InSb (zinc blende): ionisation energy against thickness of a film with (110) faces

For InSb (zinc blende), the ionisation energy depends on the thickness of a film with (110) faces. This search finds the thickness of a film with (110) faces that gives an ionisation energy of 4.677 eV, within 0.005 eV. The calculations are done with LDA in CP2K. The crystal structures were relaxed beforehand with PBE. Runs are possible only at the following settings: 7, 9.4, 11.7 and 14.1 Å.

At 7 Å, the first run gives 4.781 eV. The first run used the setting at one end of the range, and its value is too high. Only settings on one side of it remain. The next run uses 9.4 Å. It gives 4.736 eV. The last step went in the right direction but not far enough. The next run goes further, to 11.7 Å. It gives 4.694 eV. The value approached the target but did not reach it. The setting is moved further, to 14.1 Å. There the value is 4.679 eV. The result is close enough to the target. The search finishes after four runs.